**On the biaxial strain in the (001) plane required for a given strain normal to the plane of Pb8SeS7 (P2/m)**

At which biaxial strain in the (001) plane does the strain normal to the plane of Pb8SeS7 (P2/m) come to 0.851 %, within 0.200 %? Calculations with MACE-MPA-0, carried out in MACE, are used to answer this. A run may be performed at each of the settings -1.5, -0.75, +0.75 and +1.5 %, but at no other setting.

At -1.5 %, the first calculation yields 1.646 %. With the value too high, the choice of the next setting follows from physics: a crystal that is stretched in a plane usually gets thinner across it. The run at -0.75 % gives 0.823 %. This result is acceptable within the tolerance, which ends the search.